**Setting strain along [100] under uniaxial stress for a target volume per atom in Ni2Pt2Si3Ge (Pm)**

Which strain along [100] under uniaxial stress gives Ni2Pt2Si3Ge (Pm) a volume per atom of 14.240 Å³? The tolerance is 0.007 Å³. Runs with PBE in VASP settle this. The permitted settings are -1.5, -0.75, 0, +0.75 and +1.5 %. Runs at other settings are not possible.

Starting at 0 % gives a value of 14.181 Å³. The value so far is too low. It is known that stretching a crystal usually gives it more volume. The next setting is chosen on the side this points to. That setting is +0.75 %. It gives 14.217 Å³.

A straight line through the last two runs reaches the target at about +1.23 %. The nearest available setting is +1.5 %. It gives 14.254 Å³. No available setting meets the target of 14.240 Å³. The two neighbouring settings +0.75 % and +1.5 % bracket it. Both results fall outside the tolerance. The nearest is +1.5 %, which gives 14.254 Å³. Linear interpolation puts the target near +1.22 %.